To find the share of V replaced by Ti at which VC (rock salt) has a lattice parameter a of 4.088 Å, within 0.002 Å, a series of LDA calculations was run in Quantum ESPRESSO. Runs can be performed at 0, 6.25, 12.5 and 25 %, and at no settings in between.

The first run, at 6.25 %, gives 4.098 Å. The first value lies above the target, but with only one point the direction is unclear. A second run at 0 % gives 4.088 Å. The value is close enough to the target, and the search ends after two runs.